## Worked example: searching crystals that contain iron for a target mean nearest-neighbour distance

Our goal is a crystal with a mean nearest-neighbour distance of 2.464 Å, allowing 0.006 Å either way. There are 15 crystals that contain iron to choose from, and each calculation, done with EAM in LAMMPS, covers one of them.

Each candidate's mean atomic mass is known in advance and listed here.

| candidate | structure | mean atomic mass (u) |
|---|---|---|
| FeNi2Pt | F-43m | 92.08 |
| FeCo2Ni4 | R-3m | 58.35 |
| Fe2Ni3 | P-3m1 | 57.55 |
| Fe3Co2 | Fmmm | 57.08 |
| FeNi3 | C2/m | 57.98 |
| FeNi2Pd | P4/mmm | 69.91 |
| FeCuPt2 | P4/mmm | 127.39 |
| FeCoPt2 | R3m | 126.23 |
| FeNi7 | Fm-3m | 58.34 |
| Fe4CoNi2Pt | P4/mmm | 74.35 |
| Fe7Ni | Pmmm | 56.20 |
| FeNi3Pt4 | P4mm | 126.53 |
| FeCoNiPd | Pmmm | 69.97 |
| Fe4Co5Pd | Cmmm | 62.45 |
| FeCoNiPd | P31m | 69.97 |

For crystals that contain iron, earlier results show the mean atomic mass and the mean nearest-neighbour distance mostly rising together, so a higher mean atomic mass suggests a larger mean nearest-neighbour distance. That guides our choice.

Our first calculation is for FeCo2Ni4, and it gives a mean nearest-neighbour distance of 2.495 Å.

Too high a result points to a lower mean atomic mass, and Fe7Ni, at 56.20 u, is calculated next, yielding 2.447 Å.

This is too low, so a crystal with a higher mean atomic mass is chosen next: FeNi7, with a mean atomic mass of 58.34 u. It gives 2.494 Å.

That's above the target. Next is Fe3Co2, whose mean atomic mass is lower at 57.08 u, and it gives 2.453 Å.

Being below the target, the result points to a higher mean atomic mass. For FeNi3 (mean atomic mass 57.98 u), the calculation gave 2.494 Å.

Since the result exceeds the target, the next candidate has a lower mean atomic mass. This is Fe2Ni3 (57.55 u), which gives 2.458 Å.

The result is close enough, so the search can stop here with this crystal.